Target: a minimum direct gap of 3.190 eV for SiC (P6_3mc), within 0.008 eV, set by shear strain between [11-20] and [1-100]. Runs use PBEsol in VASP. Settings other than 0, +1.2, +2.4 and +3.6 % are not available.

At +2.4 %, the first result is 3.136 eV.

The value is too low. With only one run, the direction is unknown, so 0 % is tried next and gives 3.234 eV.

The last two runs, joined by a straight line, reach the target at about +1.1 %. The run at +1.2 %, the nearest setting, yields 3.188 eV.

The result is within the tolerance, so the search stops here, after three runs.